# Finding the share of Zn replaced by Cu that gives ZnS (zinc blende) a chosen Debye temperature

Problem: find the share of Zn replaced by Cu for which the calculated Debye temperature of ZnS (zinc blende) lies within 3.0 K of 240.6 K. Method: PET-OMAD-S, in UPET 0.3.1. Only the following settings are available for runs: 0, 25, 50, 75 and 100 %.

We begin at 25 % and obtain 295.8 K. The value is above the target. With only one run we do not yet know the direction, so we try 75 % and obtain 241.7 K. This result is close enough to the target of 240.6 K, and we stop here after two runs.